### A target minimum optical phonon frequency among crystals of space group P-6m2 that contain sulfur

Here there are 10 crystals of space group P-6m2 that contain sulfur, and the goal is the one whose minimum optical phonon frequency comes to 18.86 cm⁻¹, within 0.40 cm⁻¹. Each candidate is calculated separately with PBE+D3(BJ), using the unnamed code. To start with, this is the bulk modulus of each candidate from earlier calculations:

| candidate | bulk modulus (GPa) |
|---|---|
| Ga2SeS | 33 |
| Al2SeS | 32 |
| WMoTe2S2 | 57 |
| ReTeS | 51 |
| In2SeS | 28 |
| NbReS4 | 43 |
| WMoS2O2 | 79 |
| WMoS4 | 63 |
| ReMo3S8 | 56 |
| HfMoS4 | 52 |

Earlier results for crystals of space group P-6m2 that contain sulfur show that a higher bulk modulus mostly goes with a higher minimum optical phonon frequency, and we use that to pick the next candidate.

Our first pick is ReMo3S8. It comes out at 24.02 cm⁻¹.

The value lies above the target. A crystal with a lower bulk modulus should help, so NbReS4 (43 GPa) is next, giving 31.10 cm⁻¹.

That went the wrong way: NbReS4 takes us further from the target, which shows the bulk modulus alone doesn't decide it. We keep going. We're above the target, so we pick In2SeS, whose bulk modulus of 28 GPa is lower. That gives 18.91 cm⁻¹.

That matches the target of 18.86 cm⁻¹, so this is the crystal the search was after.